# Selecting from crystals of the Cu3Au type by transverse speed of sound

This search aims to identify, among 10 crystals of the Cu3Au type, one whose transverse speed of sound equals 2.86 km/s within 0.06 km/s. The transverse speed of sound of each candidate is computed individually with PET-OMAD-S in UPET 0.3.1. The table below lists the mean nearest-neighbour distance of each candidate, as obtained in earlier calculations.

```
candidate	mean nearest-neighbour distance (Å)
ScPd3	2.7905
Ni3Sn	2.5997
TaRh3	2.7176
InPd3	2.8070
Al3Cu	2.7501
Au3Pd	2.8438
Pt3Pb	2.8774
CaLa3	3.6978
SrCa3	3.9367
MgAu3	2.8743
```

The choice of the next candidate is guided by earlier results for crystals of the Cu3Au type, in which a larger mean nearest-neighbour distance is mostly accompanied by a lower transverse speed of sound. The search starts with SrCa3, for which the calculation gives 1.99 km/s. As the value is too low, a candidate with a smaller mean nearest-neighbour distance is selected, namely CaLa3, with 3.6978 Å. Its result is 1.24 km/s. The result for CaLa3 moved away from the target, contrary to the rule of thumb, which shows that the mean nearest-neighbour distance is not the only factor. The search continues. Because the result lies below the target, the choice falls on a crystal with a smaller mean nearest-neighbour distance, namely TaRh3 (2.7176 Å). The calculated value is 3.25 km/s. From the last two results, a straight line gives a mean nearest-neighbour distance of about 2.9078 Å as the estimate for the target. The candidate closest to it among those remaining is Pt3Pb (2.8774 Å), for which the calculation gives 1.55 km/s. A linear estimate through the last two points indicates a mean nearest-neighbour distance of about 2.7543 Å for the target. The remaining candidate nearest to this is Al3Cu, at 2.7501 Å, which gives 2.88 km/s. With this result inside the tolerance, the search identifies this crystal as the one sought.